## A crystal with a chosen minimum direct gap among crystals of space group I4/mmm that contain fluorine

There are 10 crystals of space group I4/mmm that contain fluorine to choose from. We want one with a minimum direct gap of 1.45 eV, give or take 0.20 eV. We calculate one candidate at a time with PBEsol in VASP.

We already have the formation energy for each candidate from earlier calculations. Here they are.

| candidate | formation energy (eV/atom) |
|---|---|
| Li4AgF5 | -2.43 |
| Na3Cu2F5 | -1.92 |
| CsBrF | -1.92 |
| K2PbF4 | -2.48 |
| Tl2Pb3O5F2 | -1.09 |
| Na2Li3F5 | -2.82 |
| K2MgF4 | -3.16 |
| Mg3Br4F2 | -2.11 |
| Na2MgF4 | -3.06 |
| K2MgH2F2 | -1.71 |

I used a trend from earlier results for crystals of space group I4/mmm that contain fluorine. In these, a higher formation energy mostly comes with a smaller minimum direct gap.

We start with Mg3Br4F2. The result is 3.31 eV.

Since the result is too high, we look for a higher formation energy. K2MgH2F2 has -1.71 eV/atom. Its result is 4.66 eV.

The result for K2MgH2F2 moved away from the target. This goes against the rule of thumb. So formation energy is not all that counts. We continue the search. Since the result is too high, we look for a higher formation energy. Tl2Pb3O5F2 has -1.09 eV/atom. Its result is 1.41 eV.

It meets the target within the tolerance. The search needed three runs to find this crystal.